Which share of Ti replaced by Sn brings the volume per atom of TiO2 (P6_222) to 20.84 Å³, give or take 0.10 Å³? Runs with PBEsol in VASP settle it. The available runs cover 0, 33.3, 66.7 and 100 % and nothing in between.

We start at 0 % and obtain 19.71 Å³. The search began at one boundary of the settings, where the value proved too low. Moving to the only side left, it tries 66.7 % and finds 21.84 Å³. A linear estimate from the last two results points to about 35 %. We run the nearest available setting, 33.3 %, and get 20.90 Å³. The value meets the target of 20.84 Å³ within the tolerance. The search is complete after three runs.